### Adjusting share of La replaced by Y to reach a target lattice parameter c for LaCl3 (P6_3/m)

MACE-MPA-0 calculations in MACE are used to find the share of La replaced by Y at which LaCl3 (P6_3/m) has a lattice parameter c of 4.17 Å, to within 0.03 Å. The available settings are 0, 25, 50, 75 and 100 %, and no runs can be made at other values.

At 0 % the calculation gives 4.37 Å.

First run at an extreme setting: the value is too high. All remaining settings lie on one side of it. Next is 25 %, with a result of 4.28 Å.

Drawing a straight line through the last two results gives about 56 %. 50 % is the nearest setting and yields 4.18 Å.

That lies close enough to the target of 4.17 Å, and the search stops here after three runs.

The table gives every run in the order it was carried out.

\begin{tabular}{lr}
\hline
share replaced (\%) & c (Å) \\
\hline
0 & 4.37 \\
25 & 4.28 \\
50 & 4.18 \\
\hline
\end{tabular}